# Worked exercise: finding the biaxial strain in the (001) plane that gives MgZnO2 (Cm) a chosen density

Our target is a density of 4.319 g/cm³ for MgZnO2 (Cm), with a tolerance of 0.006 g/cm³. The quantity to vary is the biaxial strain in the (001) plane. Calculations are done with PET-OMAD-S+D3(BJ) in UPET. The calculations are limited to the settings -1.5, -0.75, 0, +0.75 and +1.5 %.

A first calculation at +1.5 % yields 4.295 g/cm³. We have a value that is too low. It is known that stretching a crystal usually lowers its density. That points the search toward 0 %. With 0 % we obtain 4.347 g/cm³. We draw a straight line through the last two results. It meets the target near +0.81 %. We run at +0.75 %, the closest setting, and get 4.320 g/cm³. The result agrees with the target 4.319 g/cm³ within the tolerance. We stop after three runs.

All runs from this exercise are collected in the following table. The order is the order of calculation.

```
strain (%)  density (g/cm³)
1.5                   4.295
0                     4.347
0.75                  4.320
```